# The surface energy across films that contain caesium: locating a target value

Sequential MACE-MPA-0+D3(BJ) calculations in MACE 0.3.16 are used to identify, among 11 films that contain caesium, a crystal with a surface energy of 0.149 J/m² within 0.007 J/m².

The mean nearest-neighbour distance of the candidates, known from previous calculations, is listed below.

| candidate | crystal structure | film | mean nearest-neighbour distance (Å) |
|---|---|---|---|
| CsCuO(100) | Cmcm | 11.8 Å | 2.201 |
| CsICl2(10-10) | R-3m | 7.2 Å | 2.806 |
| Cs3I2Br(100) | Cmmm | 9.4 Å | 3.796 |
| CsLi2Cl3(110) | Cmcm | 7.3 Å | 2.502 |
| Cs2GeI6(111) | Fm-3m | 13.1 Å | 3.065 |
| CsNiCl3(11-20) | P6_3/mmc | 14.2 Å | 2.607 |
| Cs2ScCoBr6(10-10) | P-3m1 | 13.1 Å | 2.850 |
| Cs2Pt3Se2S2(110) | Fmm2 | 11.2 Å | 2.619 |
| Cs2CdF4(001) | I4/mmm | 7.4 Å | 2.518 |
| CsTlICl(110) | P4mm | 17.1 Å | 3.191 |
| CsCSN(100) | Pnma | 11.9 Å | 1.777 |

Candidates are ordered using a trend found earlier for films that contain caesium, in which a larger mean nearest-neighbour distance mostly goes with a lower surface energy. The first candidate, CsICl2(10-10), gives a surface energy of 0.196 J/m². This is above the target, so the next candidate has a larger mean nearest-neighbour distance: Cs2ScCoBr6(10-10), with a mean nearest-neighbour distance of 2.850 Å. It gives 0.192 J/m². Since the result is too high, the next candidate has a larger mean nearest-neighbour distance. Cs2GeI6(111), with 3.065 Å, gives 0.146 J/m². As this result lies within tolerance of the target value, this crystal is the one sought.